The search covers 13 crystals that contain silicon and seeks a band gap of 4.268 eV, within 0.080 eV, using PBE in SIESTA for one candidate after another.

Each candidate comes with a known mean atomic mass, given below.

```
candidate,structure,mean atomic mass (u)
Si2CN4,Aea2,17.7
CdSiO3,C2/m,37.7
Si3Ge2C5,Cm,29.0
NbW2Si5Ge,I4mm,74.8
Si2GeP4,P2_1/m,36.1
SiPb,I-4m2,117.6
Mg4SiGe,P4/mmm,33.0
TiSi4C5,R3m,22.0
Ti3SiB2,P6_3/mmc,32.2
CoNi3Si8,R-3m,38.3
HgSiO3,C2/m,55.3
Si2PbN4,I-42d,45.6
NiPdSi,P-62m,64.4
```

For crystals that contain silicon, earlier results link a higher mean atomic mass to a smaller band gap in most cases. The choice of the next candidate follows this trend.

HgSiO3 comes first and gives 0.464 eV.

Since the value lies below the target, the search picks Si2CN4, whose mean atomic mass of 17.7 u is lower. It gives 4.276 eV.

This matches the target of 4.268 eV, and the search ends after two runs.